**Finding a crystal with a target band gap among crystals that contain sulfur**

The task is to pick, from 11 crystals that contain sulfur, a crystal whose band gap is 1.05 eV, within 0.09 eV. The band gap is computed with r2SCAN in the unnamed plane-wave code, one candidate after another.

Here is the formation energy for each candidate, taken from earlier calculations:

```json
[
  {"candidate": "HfSiS4 (I4_1/amd)", "formation energy (eV/atom)": -1.179},
  {"candidate": "Be4Se3S5 (P1)", "formation energy (eV/atom)": -0.484},
  {"candidate": "Hg2SeS (Cm)", "formation energy (eV/atom)": -0.234},
  {"candidate": "Zn4SeS3 (P3m1)", "formation energy (eV/atom)": -0.950},
  {"candidate": "Ag2GeS3 (Cc)", "formation energy (eV/atom)": -0.314},
  {"candidate": "Hg2SnPbS4 (Cmmm)", "formation energy (eV/atom)": -0.317},
  {"candidate": "MgZn2S3 (Pmm2)", "formation energy (eV/atom)": -1.208},
  {"candidate": "Ga2GeS (I-42d)", "formation energy (eV/atom)": -0.388},
  {"candidate": "CaCu2S2 (P-3m1)", "formation energy (eV/atom)": -1.117},
  {"candidate": "CaCu2S2 (I4/mmm)", "formation energy (eV/atom)": -1.006},
  {"candidate": "MgIn2S4 (spinel)", "formation energy (eV/atom)": -1.067}
]
```

Earlier results show that, for crystals that contain sulfur, those with a higher formation energy mostly have a smaller band gap. The choice of candidates follows this.

The first candidate is Hg2SeS, with a band gap of 0.00 eV.

This is too low. Going to a lower formation energy leads to Be4Se3S5, at −0.484 eV/atom, which gives 0.99 eV.

So Be4Se3S5 is the answer, with 0.99 eV. In total this needed two runs.